One at a time, 12 crystals that contain nickel are calculated with PBEsol in GPAW until one has a density of 10.4 g/cm³, within 0.3 g/cm³. Each candidate's mean atomic mass is known beforehand. The values are as follows.

```
candidate             mean atomic mass (u)
TiVNiGe (Pmn2_1)                      57.5
MnNiRhGe (F-43m)                      72.3
NiIrGe2 (P2_1/c)                      99.0
Cs2NaNiF6 (Fm-3m)                     46.1
MnFeNiPd (P4mm)                       69.0
Mn3CoNiPt (P4mm)                      79.6
Al4CoNi3 (R-3m)                       42.9
Al6Co2NiCuPt2 (Pmm2)                  66.0
Ni3Pt (Cu3Au type)                    92.8
CoNiPd2Ge2 (P-6m2)                    79.3
Hf2TiNiSi4 (Pm)                       72.0
NiAu (R-3m)                          127.8
```

Earlier results for crystals that contain nickel show that those with a higher mean atomic mass mostly have a higher density. This guides the choice here, though the rule is drawn from crystals that contain nickel only. First candidate: Ni3Pt. It gives 13.2 g/cm³. That is too high, so next comes a crystal with a lower mean atomic mass: MnFeNiPd, at 69.0 u. It gives 9.1 g/cm³. Linear estimate from the last two results: a mean atomic mass of about 76.5 u. The closest remaining candidate is CoNiPd2Ge2, at 79.3 u. It gives 10.2 g/cm³. This crystal is the one sought. The search is complete after three runs.